Among 8 crystals that contain arsenic, which one comes to an effective hole mass of 0.191 mₑ, within 0.006 mₑ? To find out, rSCAN calculations are run in VASP, one crystal at a time. Before these calculations, the structures had been relaxed with r2SCAN. For each candidate, the minimum direct gap is already available from earlier work. The table lists them.

```
candidate,structure,minimum direct gap (eV)
Al2In3As3P2,R3m,1.0
B3SbAsP,Imm2,0.7
Ga2BAs2P,Imm2,0.9
Al4GaSb2As3,R3m,0.4
Al3Ga3AsP5,P3m1,1.8
Al3SbAsP,Imm2,1.5
Ga3SbAsP,Imm2,0.6
In3AsP2,I-4m2,0.7
```

For crystals that contain arsenic, earlier results suggest that minimum direct gap and effective hole mass rise together: a larger minimum direct gap usually means a larger effective hole mass. This is how the candidates are chosen. The search begins with In3AsP2, whose effective hole mass is 0.124 mₑ. The result is too low. We move to a crystal with a larger minimum direct gap, Al2In3As3P2 (1.0 eV), which gives 0.209 mₑ. Through the last two results a straight line suggests a minimum direct gap near 0.9 eV. Ga2BAs2P, at 0.9 eV, is the nearest of the remaining candidates and gives 0.188 mₑ. This crystal is the one that was looked for, so the search stops here.